We looked for the biaxial strain in the (001) plane at which In5As4P (I-4) has a volume per atom of 27.110 Å³, to within 0.050 Å³, using r2SCAN+D3(BJ)-ATM in the unnamed code. Runs were only possible at -2, -1, 0, +1 and +2 %.

The search began at 0 %. The result was 27.595 Å³.

Because stretching a crystal usually gives it more volume and the last result was too high, the next setting followed directly: −2 %. Its run gave 27.082 Å³. This was close enough to 27.110 Å³, which ended the search after two runs.